This section describes a search among 14 crystals that contain chlorine for a maximum zone-centre phonon frequency without LO shift of 730 cm⁻¹, with a tolerance of 20 cm⁻¹. Calculations are performed with SevenNet-l3i5+D3(BJ) in SevenNet 0.13.0, one candidate at a time. For each candidate, the mean nearest-neighbour distance obtained in earlier calculations is shown below.

| candidate | mean nearest-neighbour distance (Å) |
|---|---|
| Zn2PCl (P3m1) | 2.35 |
| Be2InN2Cl (P-6m2) | 1.95 |
| ScTaCl8 (P2) | 2.34 |
| LiBiCl4 (C2/m) | 2.63 |
| S3Cl2 (P2_1/c) | 2.11 |
| Bi2PICl2 (Pmn2_1) | 2.76 |
| CuBiCl4 (C2/m) | 2.63 |
| ZrHfI4Cl4 (P2) | 2.57 |
| K2BrCl (R-3m) | 3.18 |
| InBiPCl (R3m) | 2.88 |
| K2CaH2Cl2 (P4/mmm) | 2.62 |
| Cd3Bi2S2Cl8 (C2/m) | 2.62 |
| ScNbCl8 (P2) | 2.36 |
| Cs2SnI3Cl3 (R3m) | 2.92 |

Among crystals that contain chlorine, earlier results show that the maximum zone-centre phonon frequency without LO shift is mostly lower where the mean nearest-neighbour distance is larger. The candidates are chosen with this in mind.

1. For Cd3Bi2S2Cl8, the first candidate, the calculated maximum zone-centre phonon frequency without LO shift is 336 cm⁻¹.
2. A smaller mean nearest-neighbour distance is sought in the next candidate because the last result lies below the target. This leads to S3Cl2, with 2.11 Å, which gives 620 cm⁻¹.
3. This result is below the target, so a crystal with a smaller mean nearest-neighbour distance is taken next: Be2InN2Cl, whose mean nearest-neighbour distance is 1.95 Å. It gives 726 cm⁻¹.

With this result inside the tolerance, the crystal is identified as the one sought, after three runs.